The task is to find the biaxial strain in the (0001) plane at which Si3Ge2SnC2 (P3m1) has a mean nearest-neighbour distance of 2.071 Å. A result within 0.001 Å counts. We use LDA in GPAW 26.7.0. The available settings are -2, -1, 0, +1 and +2 %. No values in between can be computed here.

We start at -1 %. The result is 2.057 Å. We are too low at the moment. Recall that stretching a crystal usually moves its atoms apart. This points us to 0 %, which gives 2.063 Å.

Draw a straight line through the last two runs. It reaches the target at about +1.3 %. The nearest available setting is +1 %. It gives 2.070 Å. That is within the tolerance, so the search ends.